### Mean nearest-neighbour distance of crystals that contain iridium: search for a target value

To identify a crystal with a mean nearest-neighbour distance of 2.14 Å (tolerance 0.01 Å) among 10 crystals that contain iridium, candidates were calculated sequentially with PBEsol in VASP 6.6.1.

The mean atomic mass of each candidate is already known and is listed below.

\begin{tabular}{lr}
\hline
candidate & mean atomic mass (u) \\
\hline
V2Ir9W (R3m) & 168 \\
CoIr (P-3m1) & 126 \\
Al4CoNi2Ir (Pmmm) & 60 \\
CaIr2 (cubic Laves) & 142 \\
Co2RhIr (P3m1) & 103 \\
CoIr (P-6m2) & 126 \\
Ni2IrMoSi4 (Pm) & 65 \\
Cu5AgPtIr (Pmm2) & 102 \\
Al2Ir (P4/mmm) & 82 \\
Sr3LiIrO6 (R-3c) & 51 \\
\hline
\end{tabular}

In earlier results for crystals that contain iridium, mean atomic mass and mean nearest-neighbour distance mostly increase together. Candidates are chosen accordingly.

First run: CaIr2, with a mean nearest-neighbour distance of 2.80 Å. Since the value is above the target, Al4CoNi2Ir is chosen next for its lower mean atomic mass of 60 u. It yields 2.48 Å. The result exceeds the target. The next candidate has a lower mean atomic mass: Sr3LiIrO6 (51 u), which gives 2.14 Å. This crystal is the one sought, and the search ends.